The density of Pb2TeSe (Pmmm) as a function of share of Se replaced by S

Calculations with HISS in the unnamed plane-wave code are used to answer one question: at which share of Se replaced by S does Pb2TeSe (Pmmm) reach a density of 7.859 g/cm³, within 0.010 g/cm³? Runs can only be made at 0, 33.3, 66.7 and 100 %.

The first run, at 33.3 %, gives 7.986 g/cm³. The result is too high, but one point alone does not show the direction. A second run at 100 % gives 7.862 g/cm³. We are now within the tolerance, and the search is complete.